The search covers 16 crystals that contain oxygen, looking for a band gap of 4.8 eV give or take 0.2 eV. Each candidate is calculated in turn, with PBE+D3(BJ) in GPAW 26.7.0. Geometries come from an earlier relaxation with r2SCAN. Each candidate's mean atomic mass is known beforehand. The values are as follows.

```
candidate	structure	mean atomic mass (u)
Bi2O3	P-4b2	93.19
MgZn2CdO4	C2	41.43
MgCdO2	P4/mmm	42.18
Bi2O3	P-3m1	93.19
SiGeO4	I-4	27.45
CaCdC2O6	P2_1/c	27.25
GaInO3	P6_3/mmc	46.51
Si2GeO6	C222	24.98
Bi2TeO2	I4/mmm	115.51
MgSiO3	R3c	20.08
Mg2ZnO3	P-3m1	27.00
SrSnO3	Pnma	50.87
MgSb2O6	P4_2/mnm	40.42
Bi2O3	P2_1/c	93.19
ZnCdSi2O6	R3	33.00
GeS2O6	P2_1/c	25.86
```

Earlier results suggest a rule for crystals that contain oxygen. Those with a higher mean atomic mass mostly show a smaller band gap, and the next candidate is picked accordingly. For GaInO3, the first candidate, the band gap is 1.6 eV. Below the target, so the search moves to a lower mean atomic mass. MgSiO3, with 20.08 u, gives 5.6 eV. Joining the last two points with a straight line gives a mean atomic mass near 25.37 u. Si2GeO6, with 24.98 u, is nearest among the rest and gives 4.8 eV. This is the crystal in question, and the search ends.